## Finding the biaxial strain in the (001) plane that gives CaCrO4 (I4_1/amd) the wanted in-plane stress

I looked for the biaxial strain in the (001) plane that brings the in-plane stress of CaCrO4 (I4_1/amd) to 1.5 GPa, within 0.2 GPa, using PBE in VASP. Runs are limited to -1.5, -0.75, +0.75 and +1.5 %, and no other settings are available.

Starting at -0.75 %, the result is -0.9 GPa. The value so far is too low. Since more stretching needs more tensile stress, the next setting to try is +1.5 %, which gave 1.6 GPa. This one is inside the tolerance, which ends the search. Interpolated between the runs, the setting for exactly 1.5 GPa is about +1.410 %.